## Setting the volume per atom of BaScInSi2 (Cmmm) through the biaxial strain in the (001) plane

Calculations with PBE in VASP are used to find the biaxial strain in the (001) plane that brings the volume per atom of BaScInSi2 (Cmmm) to 24.980 Å³, within 0.040 Å³. Calculations are available only at the following settings: -2.4, -1.2, 0, +1.2 and +2.4 %.

The search begins at 0 %, with a result of 25.218 Å³. The value so far is too high. Since stretching a crystal usually gives it more volume, the next run uses -2.4 %, which gives 24.788 Å³. A linear estimate from the last two runs points to about -1.3 %. The closest setting available is -1.2 %, which gives 24.968 Å³. This is within the tolerance, which ends the search after three runs.